Which of 10 crystals of three elements has a band gap of 3.5 eV, within 0.1 eV? To find out, the band gap is calculated with LDA+U in GPAW 26.7.0 for one candidate at a time. Before these calculations, the structures were relaxed with a different method, PBE. For every candidate we already know the mean atomic mass, as given in the following table.

```
candidate,mean atomic mass (u)
MnSnO3 (R3c),44
VWO4 (Cmmm),50
Li3CuF6 (P2_1/c),20
TiVO4 (Pmc2_1),27
InAu7O4 (C2/m),130
Li6ZnO4 (P4_2/nmc),16
Ti3VO8 (P-4m2),27
AlCuO2 (R3m),31
TiVO4 (P-42_1m),27
Li6HgO4 (P4_2/nmc),28
```

We know from earlier results that, within crystals of three elements, a higher mean atomic mass usually comes with a smaller band gap, and we let this guide the choice.

The search opens with Ti3VO8, which gives 0.0 eV. Since the value is too low, we choose Li6ZnO4, which has a lower mean atomic mass of 16 u. The calculation yields 3.5 eV. With this value inside the tolerance, the search is complete after two runs, and this crystal is the one sought.